Among 10 crystals of space group Cm, we seek one whose minimum direct gap is 0.44 eV within 0.10 eV, calculating candidates one by one with PBEsol in VASP. The following table collects the mean nearest-neighbour distance of each candidate from earlier calculations.

| candidate | mean nearest-neighbour distance (Å) |
|---|---|
| Ge4TeSe2S | 2.625 |
| Ge6TeSe5 | 2.671 |
| Sc2AlInN4 | 2.155 |
| LaP3O8 | 1.662 |
| KAgCl2 | 2.642 |
| Cd7HgSe8 | 2.638 |
| Sc2SiSnO7 | 1.823 |
| Zn3CdTeSeS2 | 2.411 |
| GaIn2B3N6 | 1.722 |
| Al2In3BN6 | 1.848 |

Earlier results for crystals of space group Cm show that those with a larger mean nearest-neighbour distance mostly have a smaller minimum direct gap, and this guides the choice of candidates.

1. First, Ge6TeSe5 is calculated, giving a minimum direct gap of 0.33 eV.
2. The next candidate, Cd7HgSe8, has a smaller mean nearest-neighbour distance of 2.638 Å, chosen because the last result was too low. Its result is 0.31 eV.
3. Cd7HgSe8 does not follow the rule of thumb, since its result lies further from the target. Factors besides the mean nearest-neighbour distance play a part, and the search continues. With the result below the target, the search moves to a smaller mean nearest-neighbour distance and takes Zn3CdTeSeS2 (2.411 Å), which gives 0.39 eV.

The search therefore ends here, with this crystal as the one sought.